We want to know at which biaxial strain in the (001) plane the band gap of SnO2 (P4_2/mnm) comes to 0.779 eV, allowing a deviation of 0.010 eV. Calculations with PW91 in FLEUR MaX-R8.1 give the answer. For the structure relaxation, PBEsol was used, which is not the method behind the values shown here. The set of allowed settings is limited to 0, +1.2, +2.4 and +3.6 %.

The first run, at 0 %, gives 0.962 eV. The first run was made at an extreme setting, and the result was above the target. This leaves settings on one side only. We therefore try +2.4 % next and obtain 0.772 eV.

This is within the tolerance, so the search ends after two runs. Between the runs, an interpolation gives about +2.31 % as the point where the value equals 0.779 eV exactly.